## Search among films with (10-10) faces by work function

Among 9 films with (10-10) faces, the aim is a work function of 4.30 eV within 0.04 eV. Candidates are calculated one after another with PBEsol in VASP.

From earlier calculations, the mean nearest-neighbour distance of every candidate is already known, as listed below.

```
candidate       crystal structure                   film  mean nearest-neighbour distance (Å)
Ta2WCN2(10-10)                  –  9 Å, C at the surface                                 2.02
CoAg(10-10)             NiAs type                  9.2 Å                                 2.49
MgCdO2(10-10)                R-3m                  4.5 Å                                 2.01
CoSe(10-10)             NiAs type                 12.3 Å                                 2.36
IrSn(10-10)             NiAs type                  6.9 Å                                 2.62
MoC(10-10)                      –  8 Å, C at the surface                                 2.12
MgAg(10-10)                  R-3m                  3.5 Å                                 2.78
InBi(10-10)             NiAs type                  3.6 Å                                 3.02
Mg5In(10-10)                P-62m                 19.2 Å                                 3.11
```

Since earlier results for films with (10-10) faces show a smaller work function mostly where the mean nearest-neighbour distance is larger, the candidates are chosen with this in mind.

For CoAg(10-10), the first candidate, the result is 4.78 eV.

With the value above the target, InBi(10-10) is tried next for its larger mean nearest-neighbour distance of 3.02 Å. The result is 4.45 eV.

The next candidate, Mg5In(10-10), has a larger mean nearest-neighbour distance (3.11 Å), as the last result was too high. It gives 3.47 eV.

For a target of 4.30 eV, the expected mean nearest-neighbour distance range is 3.02 Å to 3.11 Å, given the results so far and the rule that steered the search. Among the candidates not yet tried, none lies in it. The closest computed value is 4.45 eV, belonging to InBi(10-10).